The aim is to find the biaxial strain in the (001) plane at which the mean nearest-neighbour distance of Zr4HfTi3Si8 (Pm) reaches 2.5729 Å within 0.0020 Å. Each run uses PBE in VASP 6.6.1. Only the settings -1.5, -0.75, 0, +0.75 and +1.5 % are available for calculation.

The search starts at 0 %, which gives 2.5581 Å. The last result was too low. The relevant physical fact is that stretching a crystal usually moves its atoms apart. Accordingly, +1.5 % was chosen next. This run gave 2.5738 Å. The target is met within the tolerance. The search ends with this run.